In this exercise we search among 14 crystals that contain selenium for one whose Debye temperature is 565.1 K within 8.0 K. Each candidate is calculated in turn with PBEsol in Quantum ESPRESSO 7.5.

For each candidate, the volume per atom has been calculated before, and we gather these values in the table below.

```
candidate   structure  volume per atom (Å³)
MgZnSe2          R-3m                  19.3
Ca3GeSe4        Pm-3m                  24.5
Sc3PbSe4        Pm-3m                  21.9
In2CdSe4          I-4                  28.0
Rb6TeSe2         Immm                  44.4
Tl3BiSe3          R3m                  29.4
FeSeS            P2/m                  14.5
GeSe              R3m                  21.9
ZnAlAsSe          R3m                  22.6
MgBeSe2          P3m1                  21.3
AuIrSe2          R-3m                  21.9
CsRbTeSe4          Cm                  32.8
MgCd3Se2S2       Cmm2                  25.9
NbAu3Te3Se        R3m                  29.1
```

Earlier results for crystals that contain selenium show that volume per atom and Debye temperature mostly move in opposite directions, so that a larger volume per atom tends to go with a smaller value of Debye temperature. We use this to guide the choice among the candidates.

First we calculate MgCd3Se2S2 and obtain a Debye temperature of 210.6 K. Since the result is too low, we choose FeSeS, whose volume per atom of 14.5 Å³ is smaller. The calculation gives 569.7 K. This is the crystal we were looking for, and it took two runs to find it.